Finding the strain along [110] under uniaxial stress at which KTaO3 (cubic perovskite) reaches a target minimum direct gap

We sought the strain along [110] under uniaxial stress at which the minimum direct gap of KTaO3 (cubic perovskite) reaches 2.65 eV, within 0.01 eV, using PBEsol calculations in VASP. Runs can be carried out only at 0, +0.5, +1 and +1.5 %, with no intermediate settings.

We began at 0 %, which yields 2.71 eV. With the first run placed at one end of the range of settings and its result too high, all remaining candidates lie on a single side. Among them, +1 % comes next, and it gives 2.65 eV. The value is within the tolerance, which ends the search.